# Biaxial strain in the (001) plane required for a given band gap in KLi4NbO5 (P-1)

The biaxial strain in the (001) plane giving a band gap of 3.97 eV ± 0.01 eV for KLi4NbO5 (P-1) is sought. Runs are made with optB88-vdW in CP2K 2026.2. The calculations used structures previously relaxed with PBEsol. Calculations can be carried out at -1.5, 0, +1.5 and +3 % and at no other settings.

Run 1, at +1.5 %: 4.03 eV.
The value is above the target. A second run at 0 % is made to find the direction and gives 4.07 eV.
By a straight line through the two latest results, the target lies at about +3.8 %. The run at +3 %, nearest to it, gives 3.98 eV.
The value is within the tolerance, and the search was stopped here, after three runs.